This search asks which of 9 crystals that contain selenium reaches a minimum direct gap of 0.810 eV, with a tolerance of 0.020 eV. The calculations use r2SCAN+D3(BJ) in VASP and treat the candidates one by one. The structures used here were not relaxed with the same method but had been relaxed beforehand with PBE+D3(BJ).

The following table lists the candidates together with their mean atomic mass, which is already known.

| candidate | structure | mean atomic mass (u) |
|---|---|---|
| SnSe2 | P6_3mc | 92.2 |
| GaIn3Se3S | P3m1 | 85.4 |
| GaInSe2 | P-3m1 | 85.6 |
| In8TeSe6S | R3m | 97.0 |
| GaInSeS | R3m | 73.9 |
| Sb4Te3Se3 | Pmn2_1 | 110.7 |
| Ga4In4Se5S3 | P3m1 | 76.8 |
| Sb2As2Te3Se3 | Cm | 101.3 |
| Bi2Te2Se | R3m | 150.4 |

Earlier results for crystals that contain selenium show that those with a higher mean atomic mass mostly have a smaller minimum direct gap, and we can use this to guide our choice.

Our first choice is Ga4In4Se5S3. Its minimum direct gap turns out to be 1.016 eV. This is too high, so we next try a crystal with a higher mean atomic mass: SnSe2, whose mean atomic mass is 92.2 u. It gives 0.808 eV. That is close enough to 0.810 eV, which makes this crystal the one we wanted. We needed two runs to find it.